This section searches 15 crystals with the wurtzite structure for a Debye temperature of 1179.68 K, with a tolerance of 30.00 K. Each candidate is calculated in turn with PET-OMAD-S using UPET. For all candidates, the mean atomic mass is already available, as listed below.

```
candidate,mean atomic mass (u)
CdSe,96
GaN,42
AlP,29
HfN,96
CuI,95
BeO,13
GaBi,139
AlN,20
GaAs,72
LiI,67
LiBr,43
GaP,50
HgS,116
CdS,72
GaSb,96
```

Among crystals with the wurtzite structure, a higher mean atomic mass mostly goes with a smaller value of Debye temperature, according to earlier results. The search makes use of this.

The first candidate is CdSe, with a Debye temperature of 175.13 K. Too low a value calls for a lower mean atomic mass, so BeO (13 u) follows. It gives 1192.52 K. This is the crystal that was looked for, and the search ends.